Search over biaxial strain in the (001) plane for FeNi (P4mm): the volume per atom should come to 11.196 Å³ within 0.008 Å³. Calculations: PBE, VASP. Calculations can be done at -1.5, -1, -0.5 and 0 % only.

The first run, at −0.5 %, gives 11.251 Å³. The last result is too high, and stretching a crystal usually gives it more volume. The next run therefore uses −1 % and gives 11.194 Å³. This meets the target within the tolerance, and no further runs are needed.